Change in volume per atom of K2TiMoO6 (P4/mmm) as a function of pressure

Sought: the pressure that gives K2TiMoO6 (P4/mmm) a change in volume per atom of -7.873 %, within 0.300 %. All runs were made with PET-OMat-S in UPET 0.3.1. No settings other than 5, 10, 15 and 20 GPa were considered in the calculations.

A first run is made at 20 GPa. It gives -9.973 %. A value that was too low was obtained in the first run, which used one of the two extreme settings. The remaining candidates all lay on one side, and 15 GPa was taken next. The result was -7.987 %. The target -7.873 % is thereby reached within the tolerance, and no further runs were made.